Finding the biaxial strain in the (100) plane that gives NbAl5AgW2 (Fmm2) a chosen in-plane stress

The aim is to find the biaxial strain in the (100) plane at which NbAl5AgW2 (Fmm2) has an in-plane stress of 1.751 GPa, within 0.200 GPa. The runs use r2SCAN in VASP 6.6.1. The possible settings are -1, -0.5, +0.5 and +1 %. Values between them were not calculated.

The search starts at -1 %. This gives -1.703 GPa. So far the value was too low. The search moved to -0.5 % because more stretching needs more tensile stress. This run gave -0.903 GPa.

A straight line through the last two runs reaches the target at about +1.16 %. The nearest available setting is +1 %. It gives 1.730 GPa. This is close enough to the target. The search took three runs in all.